# Matching a wanted density within crystals of two elements

Task: among 13 crystals of two elements, find one whose density is 8.84 g/cm³, within 0.50 g/cm³. Candidates are computed one after another. We use TPSS in VASP 6.6.1.

Below, each candidate appears with its known mean atomic mass.

| candidate | structure | mean atomic mass (u) |
|---|---|---|
| PbAs | WC type | 141.1 |
| Co2Pd | P4/mmm | 74.8 |
| YbPt5 | P6/mmm | 191.4 |
| AlSb | rock salt | 74.4 |
| HfO2 | Pca2_1 | 70.2 |
| BaAs2 | P6/mmm | 95.7 |
| CdPt | P4/mmm | 153.7 |
| KPb2 | cubic Laves | 151.2 |
| Bi2O3 | Pn-3m | 93.2 |
| Al2Pd | antifluorite | 53.5 |
| Ga2O3 | C2/m | 37.5 |
| AlN | wurtzite | 20.5 |
| Si5Sn | P3m1 | 43.2 |

We limit the rule to crystals of two elements. For these, earlier results show that a higher mean atomic mass mostly means a higher density. The next candidate is chosen accordingly. First candidate: Al2Pd, with a density of 5.15 g/cm³. The value falls short of the target. We pick a higher mean atomic mass. Bi2O3 has 93.2 u and yields 9.09 g/cm³. This matches the target of 8.84 g/cm³. The crystal sought is found after two runs.